At which biaxial strain in the (100) plane does the volume per atom of SiGeAs2O (Cc) reach 19.6 Å³, within 0.1 Å³? Calculations with PBEsol in GPAW answer this. Sampling is restricted to -3.6, -2.4, -1.2 and 0 %, with nothing in between.

Starting at 0 % yields 20.4 Å³. Next is -2.4 %, chosen because stretching a crystal usually gives it more volume and the value so far is too high. It gives 19.5 Å³.

This falls within the tolerance, so the search for 19.6 Å³ ends with two runs. For exactly 19.6 Å³, interpolation gives about -2.13 %.